At which thickness of a film with (10-10) faces does the band gap of GaAs (wurtzite) come to 2.353 eV, within 0.040 eV? Calculations with PBE0@PBE in GPAW 26.7.0 are used to answer this. Before these calculations, the crystal structures were relaxed with PBEsol. Calculations are available only at the following settings: 3.5, 6.9, 10.4 and 13.9 Å.

A first calculation at 13.9 Å gives 2.120 eV.

The search proceeds to 6.9 Å and obtains 2.369 eV. This follows from the first run, made at the edge of the range, having returned too low a value, which left only one side to explore. This is within the tolerance, and the search ends after two runs.